Selecting one of the crystals of space group P3m1 by its maximum zone-centre phonon frequency without LO shift

The question is which of 12 crystals of space group P3m1 reaches a maximum zone-centre phonon frequency without LO shift of 339 cm⁻¹ to within 20 cm⁻¹. Candidates are calculated one after another with MACE-MPA-0+D3(BJ) in MACE. Known mean atomic mass of the candidates:

\begin{tabular}{lr}
\hline
candidate & mean atomic mass (u) \\
\hline
Si2SnCO8 & 26.2 \\
Ga2BiN3 & 65.1 \\
BiSbTe2 & 146.5 \\
HgCdSe2 & 117.7 \\
AlAgSe2 & 73.2 \\
Al6SbAs5 & 54.9 \\
SiGeN2 & 32.2 \\
YScAlN3 & 33.8 \\
CdHgS2 & 94.3 \\
GaIn3S4 & 67.8 \\
In2Se2S & 83.9 \\
In4Te2SeS & 103.2 \\
\hline
\end{tabular}

Within crystals of space group P3m1, the mean atomic mass and the maximum zone-centre phonon frequency without LO shift have so far tended to move in opposite directions, those with a higher mean atomic mass mostly having a lower maximum zone-centre phonon frequency without LO shift. This informs the selection.

Candidate 1: BiSbTe2. Result: 168 cm⁻¹.

Too low. Moving to a lower mean atomic mass, the search takes HgCdSe2, whose mean atomic mass is 117.7 u, and obtains 171 cm⁻¹.

This is too low, so a crystal with a lower mean atomic mass is taken next: CdHgS2, with 94.3 u. It gives 284 cm⁻¹.

A straight line through the last two results puts the target at a mean atomic mass of about 82.9 u. Of the remaining candidates, In2Se2S (83.9 u) comes nearest, and it gives 263 cm⁻¹.

In2Se2S does not follow the working rule: its result lies further from the target. The mean atomic mass cannot be the whole story, so the search proceeds. Since the value lies below the target, AlAgSe2 is chosen for its lower mean atomic mass of 73.2 u. Its result is 329 cm⁻¹.

This crystal is therefore the one sought, and no further candidates are examined.